Problem: at which strain along [001] under uniaxial stress does the volume per atom of ZrMoP2 (Imm2) reach 16.35 Å³, to within 0.01 Å³? We answer this with PBE+rVV10L calculations in VASP. Keep in mind that calculations are available only at 0, +0.5, +1 and +1.5 %, so the answer has to be one of these settings.

The first run, at 0 %, gives 16.32 Å³. So far the result is too low. Recall that stretching a crystal usually gives it more volume. Following that, we try +1 % next and obtain 16.39 Å³.

A straight line through the last two runs reaches the target at about +0.43 %. The nearest available setting is +0.5 %, which gives 16.35 Å³. This is within the tolerance, so the search stops here.